# The biaxial strain in the (001) plane required for a target minimum direct gap of ZrTiPb2O6 (P4mm)

At which biaxial strain in the (001) plane does the minimum direct gap of ZrTiPb2O6 (P4mm) reach 1.92 eV, within 0.01 eV? PBEsol calculations in Quantum ESPRESSO 7.5 answer this. Calculations are available only at the following settings: -0.8, 0, +0.8 and +1.6 %.

The run at 0 % comes first and gives 2.08 eV. The value is too high. With only one run the direction is unknown, so a second run follows at +1.6 %, giving 1.93 eV. That meets the target: at +1.6 % the value is 1.93 eV, after two runs.